### Screening of crystals that contain calcium for a given mean nearest-neighbour distance

From a set of 11 crystals that contain calcium, a crystal with a mean nearest-neighbour distance of 2.7894 Å, within 0.0300 Å, is to be found. For this, r2SCAN calculations in the unnamed plane-wave code are carried out on one candidate after another. For all candidates, the mean atomic mass is available beforehand, as listed below.

```
candidate,structure,mean atomic mass (u)
Sr3CaO4,Pm-3m,46
CaCuP,P6_3/mmc,45
Ca2N,R-3m,31
CaLa2SiO6,R-3,44
BaCaNb2O6,P4/mmm,46
CaCu2S2,P-3m1,46
Ca2AlAgTe4,I-42m,91
CaMg2ZnCd2O6,Cm,40
BaCaGaRuO6,F-43m,44
CaSn2PbO6,P4/mmm,58
Ba3Ca3GaBiO2,P-4m2,84
```

In earlier results for crystals that contain calcium, the mean nearest-neighbour distances and mean atomic masses mostly rise together: a higher mean atomic mass goes with a larger mean nearest-neighbour distance. The search draws on this.

The search starts with CaLa2SiO6, for which the calculation gives 1.9720 Å.

The result lies below the target. Moving to a higher mean atomic mass, the next candidate is Ca2AlAgTe4 (91 u), which gives 2.7685 Å.

This satisfies the tolerance, so the crystal is the one sought. The search required two runs in total.